# Locating a target density within crystals of space group Pmm2

The search concerns which of 13 crystals of space group Pmm2 has a density of 9.3 g/cm³ to within 0.3 g/cm³. Candidates are evaluated one by one using PBEsol in VASP. For every candidate, the mean atomic mass is already available and is listed below.

\begin{tabular}{lr}
\hline
candidate & mean atomic mass (u) \\
\hline
HfTa2NbC4 & 85.2 \\
LaPt2GeSn & 144.1 \\
NbMoAs2 & 84.7 \\
NiAg2Sn & 98.3 \\
TaVSiGe & 83.2 \\
ZrHfTeO3 & 74.2 \\
SiGe2Pb & 95.1 \\
Zr3TaSi3Ge & 76.4 \\
TaNb3Sb2As2 & 106.6 \\
TiTa2VSi4 & 71.6 \\
GaBSbP & 58.3 \\
ScPb2BiO6 & 76.4 \\
InNi3Au3Sn & 125.1 \\
\hline
\end{tabular}

Candidates are selected on the basis that, for crystals of space group Pmm2, earlier results mostly link a higher mean atomic mass with a higher density. A value of 8.8 g/cm³ is obtained for ScPb2BiO6, the first candidate. The result lies below the target, and the next candidate is therefore TaVSiGe, whose mean atomic mass is higher at 83.2 u. A value of 9.3 g/cm³ is obtained. With this value, the target of 9.3 g/cm³ is reached, and this crystal was taken as the answer after two runs.